The question is at which share of Ni replaced by Co the density of Ni2P (P-62m) reaches 7.545 g/cm³, within 0.020 g/cm³. Calculations with PBE in VASP 6.6.1 answer it. The available runs are limited to 0, 33.3, 50, 83.3 and 100 %.

At 50 %, the first run gives 7.598 g/cm³.

This is above the target. A second run, at 100 %, is needed to find the direction. It gives 7.688 g/cm³.

A linear estimate from the last two runs puts the target near 21 %. The closest available setting is 33.3 %, which gives 7.533 g/cm³.

This is within the tolerance. The search ends here.